At which pressure does the Fermi velocity of TiMo (Cmmm) come to 4.917 ×10⁵ m/s? The tolerance is 0.030 ×10⁵ m/s. Runs are done with revTPSS in VASP 6.6.1. Structures come from an earlier relaxation with PBE. The available settings are 0, 4, 8, 12 and 16 GPa. No others can be run.

At 0 GPa, the first calculation gives 4.392 ×10⁵ m/s. Run one was at an extreme setting. The value was below the target. Only one direction is left to search. 8 GPa was tried next. Result: 4.654 ×10⁵ m/s. By a straight line through the last two results, the target lies near 16.0 GPa. 16 GPa is the closest setting available. It yields 4.918 ×10⁵ m/s. The value is within the tolerance. The target was 4.917 ×10⁵ m/s. Runs made: three runs.

All runs are listed below in the order they were made.

\begin{tabular}{lr}
\hline
pressure (GPa) & mean Fermi velocity (×10⁵ m/s) \\
\hline
0 & 4.392 \\
8 & 4.654 \\
16 & 4.918 \\
\hline
\end{tabular}